# Finding a crystal with a set formation energy among crystals that contain hafnium

We search 13 crystals that contain hafnium for a formation energy of -0.73 eV/atom within 0.10 eV/atom, calculating each candidate separately with PBE in VASP. Each candidate already has a mean nearest-neighbour distance from earlier calculations. The table collects these values.

| candidate | structure | mean nearest-neighbour distance (Å) |
|---|---|---|
| HfS2 | I4_1/amd | 2.525 |
| HfMo3N4 | P4/mmm | 2.150 |
| Sr2HfTiO6 | C2/m | 2.109 |
| MgHfO3 | P4/mbm | 2.108 |
| HfSi | P6_3/mmc | 2.623 |
| MgHfZn4 | Pmma | 2.712 |
| HfAlNi6 | P4/mmm | 2.529 |
| HfTaMoC3 | P3m1 | 2.232 |
| Zr2HfS6 | Immm | 2.694 |
| Hf4Ru2BN | P-3m1 | 2.434 |
| Sr3HfTi2O9 | P-3m1 | 2.139 |
| HfCd2O4 | Pbam | 2.145 |
| HfWN | Cm | 2.131 |

The search draws on a trend from earlier results: crystals that contain hafnium with a larger mean nearest-neighbour distance mostly have a higher formation energy.

We start with Sr2HfTiO6, whose formation energy comes out as -3.27 eV/atom.

That is too low, so the next candidate has a larger mean nearest-neighbour distance: HfSi, at 2.623 Å. It gives -0.15 eV/atom.

A straight line through the last two results puts the target at a mean nearest-neighbour distance of about 2.527 Å. Among the remaining candidates, HfAlNi6 comes nearest (2.529 Å), and it gives -0.49 eV/atom.

A linear estimate through the last two results gives a mean nearest-neighbour distance of about 2.463 Å for the target. Hf4Ru2BN, at 2.434 Å, comes closest among those left and yields -0.65 eV/atom.

The result falls within the tolerance of the target, so this crystal is the one sought, found after four runs.